One at a time, 11 crystals that contain carbon are calculated with SevenNet-0 in SevenNet until one has a Debye temperature of 423.52 K, within 20.00 K.

The candidates, with their known mean atomic mass:

| candidate | structure | mean atomic mass (u) |
|---|---|---|
| TiMoC | P3m1 | 51.94 |
| GeCO4 | P2 | 24.77 |
| NaAuC2N2 | R-3 | 45.33 |
| NbSi7C8 | Cm | 24.10 |
| HfTaSiC | R3m | 99.88 |
| Nb4Cr4CN3 | Amm2 | 52.80 |
| Hf4CN3 | Pm-3m | 96.00 |
| Ti3VC4 | Pm-3m | 30.32 |
| Ti2Mo2CN | Imm2 | 52.28 |
| TaNbC | P3m1 | 95.29 |
| ZrHf2CN | R3m | 94.84 |

Earlier results for crystals that contain carbon show that those with a higher mean atomic mass mostly have a lower Debye temperature. This guides the choice here, though the rule is drawn from crystals that contain carbon only.

1. For TaNbC, the first candidate, the Debye temperature is 337.53 K.
2. That is too low, so next comes a crystal with a lower mean atomic mass: ZrHf2CN, at 94.84 u. It gives 312.61 K.
3. The result for ZrHf2CN moved away from the target, against the rule of thumb. So mean atomic mass is not all that counts. The search continues. Since the value is too low, Nb4Cr4CN3 is chosen for its lower mean atomic mass of 52.80 u. Its result is 432.58 K.

That result meets the target of 423.52 K, and the search stops after three runs.